The aim is to find the biaxial strain in the (110) plane at which InAs (zinc blende) has a density of 5.30 g/cm³ (within 0.01 g/cm³), using AM05 calculations carried out with SIESTA 5.4.2. At 0, +1, +2 and +3 %, and at no other setting, runs could be performed.

Starting at 0 %, the calculation yields 5.44 g/cm³. It is known that stretching a crystal usually lowers its density. With the current value too high, +1 % is chosen next and yields 5.37 g/cm³. The linear estimate based on the last two runs is about +2.0 %. Running at the nearest available setting, +2 %, yields 5.30 g/cm³. That is close enough to 5.30 g/cm³, and the search concludes after three runs.